The volume per atom of MgGaInO4 (R3m) is calculated at several values of biaxial strain in the (0001) plane with r2SCAN in VASP, until it reaches 11.56 Å³ to within 0.02 Å³. The settings open to calculation are limited to -1.6, -0.8, 0, +0.8 and +1.6 %.

Starting at 0 %, the result is 11.65 Å³. At this stage the result is too high. It is known that stretching a crystal usually gives it more volume, so the search moved to -1.6 %, which gave 11.45 Å³. A straight line through the last two runs reaches the target at about -0.72 %. The nearest available setting is -0.8 %, which gives 11.55 Å³. This meets the target within the tolerance, so the search is complete after three runs.